We want the share of Ag replaced by Cu at which Ag (fcc) has a bulk modulus of 113.73 GPa, to within 3.00 GPa. To find it we run r2SCAN in the unnamed code at several settings. The setup allows runs at 0, 25, 62.5, 75 and 100 % and at nothing in between.

The first run, at 100 %, gives 162.31 GPa. The first run sat at one end of the available range and came out too high, so only settings on one side remain. The next run uses 62.5 % and gives 134.13 GPa.

From the last two runs, a straight line predicts the target at roughly 35 %. The nearest setting on offer is 25 %. It yields 114.78 GPa. That meets the target of 113.73 GPa within the tolerance, so no further runs are needed.